### Finding the biaxial strain in the (001) plane that gives SrTiZnNi2 (Amm2) a wanted in-plane stress

The question here concerns SrTiZnNi2 (Amm2): what biaxial strain in the (001) plane brings its in-plane stress to -1.540 GPa, give or take 0.100 GPa? Calculations with PET-OMat-S, carried out in UPET, provide the answer. The calculations, however, can only be carried out at -2, -1, +1 and +2 %, and at no other settings.

At +1 %, the initial run gives a value of 0.747 GPa.

The result up to this point is too high. It is known that more stretching needs more tensile stress, so the setting has to be shifted accordingly, and with -2 % the calculation gives -1.509 GPa.

With this result inside the tolerance, the search stops, having taken two runs in total.